## Adjusting pressure to obtain a given band gap for Na2Te (antifluorite)

The question taken up next concerns Na2Te (antifluorite): which pressure gives it a band gap of 2.118 eV, to within 0.040 eV? It is settled by calculations with PBEsol in VASP 6.6.1. Calculations are available at 0, 2, 4 and 6 GPa and at no other settings.

We begin at 0 GPa, where the calculation yields 2.025 eV. Too low a value from the first run, made at the end of the available range, leaves only one direction open. The next run therefore uses 2 GPa and gives 2.246 eV. The neighbouring settings 0 GPa and 2 GPa bracket the target of 2.118 eV, yet neither result lies within the tolerance. The closer of the two is 0 GPa, with 2.025 eV. A straight line between the two results reaches the target at about 0.8 GPa.